## Screening crystals that contain lithium for a target band gap

Using PBE in SIESTA, I went through 9 crystals that contain lithium one at a time to find one with a band gap of 1.371 eV, allowing 0.200 eV. I started from the formation energy values that earlier calculations had produced for the candidates:

| candidate | structure | formation energy (eV/atom) |
|---|---|---|
| LiAl3 | Cu3Au type | -0.101 |
| NaLi2Si | I4/mmm | -0.090 |
| CaLiAs | P-62m | -1.120 |
| LiAu | NiAs type | -0.325 |
| RbLiTa2O6 | Amm2 | -2.674 |
| LiGaO2 | P3m1 | -1.846 |
| Li2MgPbP2O8 | P-3 | -2.241 |
| Li2HfO3 | C2/c | -2.864 |
| Li2InCu | Heusler | -0.130 |

Earlier results for crystals that contain lithium showed that those with a higher formation energy mostly had a smaller band gap, so I used that to guide the choice.

My first pick was RbLiTa2O6, with a result of 2.411 eV. The result was above the target, so the next candidate needed a higher formation energy. I chose Li2MgPbP2O8 (-2.241 eV/atom), which gave 4.723 eV. The step to Li2MgPbP2O8 led away from the target, against expectation, so the formation energy did not tell the whole story. The search continued. Since the value was too high, I went for Li2InCu, with a higher formation energy of -0.130 eV/atom. It came out at 0.000 eV. Too low, so I moved to a lower formation energy and tried CaLiAs, whose formation energy is -1.120 eV/atom. The result was 1.301 eV. Since that was close enough to 1.371 eV, this crystal was the one sought.